The task is to find a crystal with a volume per atom of 29.2 Å³, within 0.7 Å³, among 16 crystals of space group P-4m2. Calculations run one by one with SevenNet-l3i5 in SevenNet 0.13.0.

The table lists the mean atomic mass of all candidates, known beforehand.

```
candidate      mean atomic mass (u)
Ca6As2Br3Cl3                     53
Li4Ti2SiPbO10                    29
La2MnFeSi2                       74
KNaZrN2                          36
SiGe2Sn                          73
MnFeNi3Pt3                      109
Si2GeC                           35
Ga4BiP3                          73
Li4Ti2SiGeO10                    21
ZnGeO2                           43
ZrHf3S8                          74
LiIn3P2Te2                       84
NbVCo3Cu3                        64
AlGa3Sb2As2                      79
Bi2I2NCl                        120
Hf3SnS8                          76
```

The search relies on earlier results for crystals of space group P-4m2. In these, the volume per atom is mostly larger where the mean atomic mass is higher.

1. The first candidate is MnFeNi3Pt3. Its volume per atom comes out as 12.7 Å³.
2. The value is too low, so the search moves to a higher mean atomic mass. Bi2I2NCl has 120 u, and its result is 28.9 Å³.

This is the crystal the search was for. The search ends.